We searched 13 films with (11-20) faces for a net spin moment per atom of 1.15 μB (within 0.06 μB). The net spin moment per atom of each candidate was computed in turn with r2SCAN in the unnamed plane-wave code. The crystal structures had been relaxed with PBEsol before these calculations.

The density of states near the Fermi level of each candidate is known from earlier calculations and is listed below.

| candidate | crystal structure | film | DOS within 0.2 eV of the Fermi level (states/eV per atom) |
|---|---|---|---|
| TiMnSb2(11-20) | – | 8 Å, Ti at the surface | 0.56 |
| CoCuAg(11-20) | P3m1 | 5.3 Å | 0.52 |
| Na2MnN2(11-20) | P-3m1 | 8.9 Å | 0.28 |
| FeCo3Ni3Pd2(11-20) | – | 8 Å, Fe at the surface | 0.88 |
| AlCo2(11-20) | P-3m1 | 7.9 Å | 0.50 |
| MnPtSb2(11-20) | – | 8 Å, Pt at the surface | 0.48 |
| Co2Ni2Pt(11-20) | R3m | 5.1 Å | 0.85 |
| TaCo2Cu(11-20) | P3m1 | 5.3 Å | 0.75 |
| MnFeNiPt(11-20) | R3m | 8.0 Å | 0.68 |
| MgMnMo2N4(11-20) | P-3m1 | 7.1 Å | 0.39 |
| Zr3TiW2C6(11-20) | – | 9 Å, Ti at the surface | 0.33 |
| InCo3Ni3Pd2(11-20) | – | 8 Å, In at the surface | 0.90 |
| MnFeNi(11-20) | P3m1 | 3.6 Å | 0.61 |

Earlier work on films with (11-20) faces shows that their density of states near the Fermi level and net spin moment per atom mostly rise together: a higher density of states near the Fermi level tends to mean a larger net spin moment per atom. This informs our choice.

First in line is Zr3TiW2C6(11-20). Its net spin moment per atom is 0.00 μB. Since the value is too low, the next candidate should have a higher density of states near the Fermi level. We chose MnFeNiPt(11-20), with 0.68 states/eV per atom, and found 1.94 μB. Being above the target, this calls for a candidate with a lower density of states near the Fermi level. MgMnMo2N4(11-20), at 0.39 states/eV per atom, gives 0.34 μB. The value lies below the target, so we move to MnFeNi(11-20), whose higher density of states near the Fermi level of 0.61 states/eV per atom should help. It gives 2.49 μB. A linear estimate from the two latest results points to a density of states near the Fermi level around 0.47 states/eV per atom, and MnPtSb2(11-20) (0.48 states/eV per atom) is the nearest candidate still left. It gives 0.76 μB. This is too low, so we turn to a crystal with a higher density of states near the Fermi level: TiMnSb2(11-20), whose density of states near the Fermi level is 0.56 states/eV per atom. It gives 1.19 μB. The result falls within the tolerance, so this is the crystal the search was after.